Which biaxial strain in the (001) plane gives Ni5Pt2IrSi8 (Pm) the density we want?

At which biaxial strain in the (001) plane does the density of Ni5Pt2IrSi8 (Pm) reach 9.142 g/cm³, to within 0.030 g/cm³? Calculations with PBEsol in the unnamed plane-wave code can answer that. Here the choice is restricted: a run can be set up at -2.4, -1.2, 0, +1.2 and +2.4 %, but nowhere else.

Starting at +2.4 %, the calculation gives 8.582 g/cm³.

The result so far is too low, and physics points the way: stretching a crystal usually lowers its density. Moving accordingly to +1.2 % gives 8.717 g/cm³.

A linear estimate puts the target at about −2.6 %. With −2.4 % as the closest available setting, the calculation returns 9.131 g/cm³.

Close enough: the search is complete.